The search covers 10 crystals that contain indium and seeks an effective hole mass of 0.306 mₑ, within 0.030 mₑ, using r2SCAN+D3(BJ)-ATM in the unnamed code for one candidate after another. For each candidate, the band gap is already known from earlier calculations:

```
candidate      structure  band gap (eV)
In4SbP3            P-43m          0.380
AlIn5N6             P31m          0.634
Al2GaIn2P5           R3m          1.542
In5BN6              P31m          0.445
YSc2In2N5            R3m          1.592
Y2AlGa2InN6           P1          2.641
Sc3Al3In5BN12       P31m          1.390
Ga2In2Se3S          P3m1          1.129
InOF                Fddd          2.175
GaInSe2              R3m          0.922
```

The search relies on a trend from earlier results for crystals that contain indium: where the band gap is larger, the effective hole mass is mostly larger as well.

A calculation for Sc3Al3In5BN12, the first candidate, gives an effective hole mass of 0.856 mₑ. The result exceeds the target. The search moves to a smaller band gap and takes In4SbP3 (0.380 eV), which gives 0.101 mₑ. The last two results, joined by a straight line, point to a band gap of about 0.654 eV. AlIn5N6 (0.634 eV) lies nearest and gives 0.248 mₑ. A straight line through the last two results puts the target at a band gap of about 0.734 eV. Among the remaining candidates, GaInSe2 comes nearest (0.922 eV) and gives 0.263 mₑ. The value is too low, so Ga2In2Se3S, with a larger band gap of 1.129 eV, comes next and gives 0.307 mₑ. This crystal is the one the search looks for, so the search stops here.